# Screening crystals that contain chlorine for a target band gap

This entry searches 16 crystals that contain chlorine for one with a band gap of 1.35 eV, within 0.20 eV. Each candidate is calculated in turn with PBE in GPAW.

Earlier calculations already give the formation energy for every candidate, as listed here.

```
candidate	formation energy (eV/atom)
Cs2SnPbI3Cl3 (Pmmm)	-1.287
K2WBrCl5 (I4mm)	-1.314
Cs2Cu2I3Cl3 (Cm)	-0.957
LaYCl6 (P-6)	-2.373
InAgPCl (P3m1)	-0.383
Sn2NCl (R-3m)	0.041
K3BrCl2 (P-6m2)	-1.911
CsSnBrCl2 (P4/mmm)	-1.440
YBe2N2Cl (P-6m2)	-0.948
BaCa3Cl4F4 (I4mm)	-3.159
Tl2BrCl (P4mm)	-0.941
Cs4HCl2F (Cmmm)	-1.640
Tl2Ag2AsCl (Pmn2_1)	-0.221
PbICl (half-Heusler)	-0.900
Ag4Au2BrCl5 (P3m1)	-0.289
K5Br2Cl3 (C2/m)	-1.936
```

Earlier results for crystals that contain chlorine show that those with a higher formation energy mostly have a smaller band gap, which helps guide the choice.

The first crystal calculated is K2WBrCl5. Its band gap is 0.00 eV. Too low. Moving to a lower formation energy, the next choice is K3BrCl2 (−1.911 eV/atom), which yields 4.34 eV. A straight line through the last two results puts the target at a formation energy of about −1.500 eV/atom. Of the candidates left, CsSnBrCl2 comes nearest, at −1.440 eV/atom, and gives 0.64 eV. A linear estimate from the last two results points to a formation energy of about −1.530 eV/atom. Cs4HCl2F, at −1.640 eV/atom, is the nearest of those left, and its result is 3.47 eV. Here the search comes to an end. Going by the rule that guided it and the results in hand, the crystal being sought would have a formation energy between −1.640 eV/atom and −1.440 eV/atom. None of the candidates still untried falls there. For reference, the closest result was 0.64 eV, obtained for CsSnBrCl2.